The minimum direct gap of SiCO4 (C2) is to be brought to 7.71 eV, within 0.01 eV, by choosing the pressure. Calculations use PBE0@PBE in GPAW. The structures were not relaxed with the method used here but with PBEsol. Only the settings 0, 2.5, 5 and 7.5 GPa are available for calculation.

At 0 GPa, the first run yields 7.84 eV.

A value that is too high at the end of the range leaves only one direction open. This was the case for the first run. The next run used 2.5 GPa. The calculation gave 7.81 eV.

The direction was right, but the step was short. At 7.5 GPa, further on, the result is 7.72 eV.

This result matches the target of 7.71 eV within the tolerance. The search ends here, after three runs.

All runs described above are collected in the following table in chronological order.

\begin{tabular}{lr}
\hline
pressure (GPa) & minimum direct gap (eV) \\
\hline
0 & 7.84 \\
2.5 & 7.81 \\
7.5 & 7.72 \\
\hline
\end{tabular}